### Search over shear strain between [1-100] and [0001] for a wanted band gap of GeSnTeS (R3m)

For GeSnTeS (R3m), the shear strain between [1-100] and [0001] was sought at which the band gap equals 0.37 eV, within 0.01 eV. The answer was obtained from optB88-vdW calculations in SIESTA. Before these calculations, the structures were relaxed with r2SCAN+rVV10. Calculations are restricted to the settings 0, +1.12, +2.25 and +3.38 %, and no others can be run.

A first run was made at 0 % and gave 0.48 eV.

Since the first run already used an extreme setting and its value came out too high, the search could only continue in one direction. The next run was made at +2.25 %, which gave 0.41 eV.

By a linear estimate through the last two runs, about +3.5 % would be needed. At +3.38 %, the nearest setting available, 0.37 eV was obtained.

The tolerance is met by this value, so the search was concluded.